Goal: find the biaxial strain in the (001) plane at which TiNbCu4 (Amm2) has an in-plane stress of 0.8 GPa, give or take 0.2 GPa. Method: PET-OMat-S in UPET 0.3.1. The settings we could run are -1, -0.5, +0.5 and +1 %. Nothing in between was computed.

Starting at −0.5 % gives −1.0 GPa. The value so far is too low. Since more stretching needs more tensile stress, the next run goes to +1 %, which gives 1.8 GPa. A straight line through the last two runs reaches the target at about +0.46 %. The nearest available setting is +0.5 %, which gives 0.9 GPa. Close enough to the target of 0.8 GPa. Done after three runs.